Here the search runs over crystals, not settings: 12 crystals of space group Cmc2_1 that contain oxygen, each calculated in turn with rigid-ion Morse in LAMMPS, until one has a volume per atom of 11.813 Å³ within 0.200 Å³.

The mean atomic mass of every candidate is already known:

```
candidate  mean atomic mass (u)
Mg2ZnO3                   27.00
MgZrTiO5                  30.42
Mg3Zr2O7                  30.61
ZrSiO4                    30.55
Sc2ZrSiO7                 29.20
MgTiSnO5                  33.86
Mg3Ti2O7                  23.39
Li2SiO3                   14.99
Sc2TiO5                   27.22
Li2GeO3                   22.42
BaCaSnO4                  51.44
Li2SnO3                   30.10
```

We can use a trend from earlier results: in crystals of space group Cmc2_1 that contain oxygen, a higher mean atomic mass usually comes with a larger volume per atom.

First comes Sc2TiO5: 12.690 Å³. Since the value is too high, the next candidate has a lower mean atomic mass: Mg2ZnO3 with 27.00 u, giving 11.922 Å³. That is close enough to the target of 11.813 Å³, so this crystal is the answer.